Finding a crystal with a chosen volume per atom among crystals of space group P4/mmm that contain palladium

I look for a volume per atom of 16.9 Å³, within 0.3 Å³, among 11 crystals of space group P4/mmm that contain palladium. Each candidate is calculated separately with PBEsol in Quantum ESPRESSO 7.5.

I already have the mean atomic mass for each candidate. It is listed here:

```json
[
  {"candidate": "Co3PdPt2", "mean atomic mass (u)": 112.23},
  {"candidate": "Ba2HgPdO4", "mean atomic mass (u)": 80.71},
  {"candidate": "AlNi6Pd", "mean atomic mass (u)": 60.70},
  {"candidate": "PdRh", "mean atomic mass (u)": 104.66},
  {"candidate": "MgTiPd2", "mean atomic mass (u)": 71.25},
  {"candidate": "Fe2CoPd", "mean atomic mass (u)": 69.26},
  {"candidate": "Ni3Pd", "mean atomic mass (u)": 70.62},
  {"candidate": "TlAuPd2", "mean atomic mass (u)": 153.55},
  {"candidate": "HfTiZnPd", "mean atomic mass (u)": 99.54},
  {"candidate": "CaPdO2", "mean atomic mass (u)": 44.62},
  {"candidate": "BaPd2As2", "mean atomic mass (u)": 100.00}
]
```

For crystals of space group P4/mmm that contain palladium, I know from earlier results that the volume per atom is mostly larger when the mean atomic mass is higher. I pick candidates accordingly.

1. Starting with Fe2CoPd: 12.1 Å³.
2. Too low a result was obtained, and the next candidate, Co3PdPt2, was picked for its higher mean atomic mass of 112.23 u. Its result is 12.9 Å³.
3. Below target. The next choice is TlAuPd2, with a higher mean atomic mass of 153.55 u, giving 16.9 Å³.

This crystal fits, which ends the search.